Among 14 crystals that contain cadmium, we want the one whose formation energy lies within 0.06 eV/atom of -1.33 eV/atom. We calculate the formation energy for one candidate at a time with PBEsol, using SIESTA 5.4.2.

The mean atomic mass is already known for every candidate and is listed below.

```
candidate           mean atomic mass (u)
Cd2WC2 (Imm2)                       86.5
MgCd5O6 (P31m)                      56.9
BaSrCd10 (P6/mmm)                  112.4
BaCdC2S2N2Cl2 (Pm)                  43.7
Mg2CdHg3O6 (C2/m)                   71.6
ZnCd3Se2S2 (Pm)                     78.1
In8CdFe (C222)                     108.7
CdHgTeSe (P3m1)                    129.9
Zn2CdO3 (I4/mmm)                    48.5
Zn3Cd2Se2S3 (R3m)                   67.5
ZnCdSnO4 (Pmc2_1)                   51.5
Cd2SnTeSe2 (Imm2)                  104.8
Cd3Pt3Sn2 (Pm)                     145.0
CdHg3TeS3 (P3m1)                   117.2
```

For crystals that contain cadmium, previous results indicate that the formation energy mostly rises with the mean atomic mass: a higher mean atomic mass tends to mean a higher formation energy. The choice of candidate follows this trend.

The first candidate is CdHg3TeS3, and its formation energy comes out at -0.33 eV/atom. Too high. We move to a crystal with a lower mean atomic mass, namely Mg2CdHg3O6 (71.6 u), which gives -1.30 eV/atom. This crystal meets the target of -1.33 eV/atom within the tolerance, so it is the one we were looking for, found after two runs.